The goal is to find the pressure at which the lattice parameter c of Al5NiCuPt2 (P3m1) comes to 10.17 Å, give or take 0.01 Å. The tool for this is PET-MAD-S 1.6, run in UPET 0.3.1. Runs were possible at a fixed set of values, namely 0, 1.5, 3 and 4.5 GPa.

At 0 GPa, the first calculation yields 10.21 Å. The result is too high. Basic physics says that pressure usually shortens the lattice parameters. This makes 3 GPa the sensible next setting. It returns 10.14 Å. Following a straight line through the last two points leads to about 1.7 GPa. The nearest setting on offer is 1.5 GPa, and it yields 10.17 Å. This meets the target closely enough, and the search ends.